Task: find the biaxial strain in the (110) plane at which the strain normal to the plane of Ca3Pb (Cu3Au type) reaches −0.4 %, within 0.1 %. Calculations use PBEsol in SIESTA. No settings other than -2, -1, +1 and +2 % can be run.

At −1 %, the first calculation yields 0.4 %. The result so far is too high, and a crystal that is stretched in a plane usually gets thinner across it. On that basis the search continues with +1 %, which returns −0.3 %. The search ends at +1 %, where the value is −0.3 %. Two runs were needed.